## Search over biaxial strain in the (0001) plane for a wanted density of InAg (P3m1)

The density of InAg (P3m1) is to reach 9.031 g/cm³ within 0.010 g/cm³. The biaxial strain in the (0001) plane needed is found by calculations with PBEsol in VASP 6.6.1. Of all settings, only 0, +0.8, +1.6 and +2.4 % can be used for runs.

At 0 % the value is 9.146 g/cm³. +1.6 % comes next, because the value is too high and stretching a crystal usually lowers its density. It yields 9.000 g/cm³.

The target lies between the results at 0 % and +1.6 %, so next +0.8 %: 9.071 g/cm³. The target 9.031 g/cm³ lies between the results for +0.8 % and +1.6 %, yet both miss the tolerance. The nearest is +1.6 %, at 9.000 g/cm³. Interpolating linearly gives roughly +1.25 %.